Our target is a formation energy of -3.485 eV/atom, within 0.100 eV/atom, among 12 crystals that contain hafnium. Candidates are calculated one at a time with r2SCAN in VASP.

Each candidate's mean nearest-neighbour distance is already available from earlier calculations, and we list these values here.

```
candidate           mean nearest-neighbour distance (Å)
Hf2Ni8AsP3 (Amm2)                                 2.292
HfTiTe4 (Cmmm)                                    2.766
ZrHfW2N4 (I-4m2)                                  2.192
HfTiN2 (Pmmn)                                     2.162
ScHfGa4 (Pmmm)                                    2.623
HfTa2NbC4 (Pmm2)                                  2.237
HfSe (NiAs type)                                  2.721
KLaHfO4 (P4/nmm)                                  2.167
BaSrHf2O6 (P4/mmm)                                2.229
Hf2Ga (I4/mcm)                                    2.773
Zr4Hf8Al3Ga (Fmm2)                                3.019
HfTiO4 (Pmmn)                                     1.974
```

In earlier results for crystals that contain hafnium, candidates with a larger mean nearest-neighbour distance mostly also had a higher formation energy, so we let the mean nearest-neighbour distance steer the search.

We begin with ZrHfW2N4, whose formation energy comes out at -0.899 eV/atom. The result exceeds the target, which points to a smaller mean nearest-neighbour distance. We therefore take HfTiO4 (1.974 Å) and obtain -3.522 eV/atom. That result lies within the tolerance, which makes this crystal the one sought. The search took two runs in total.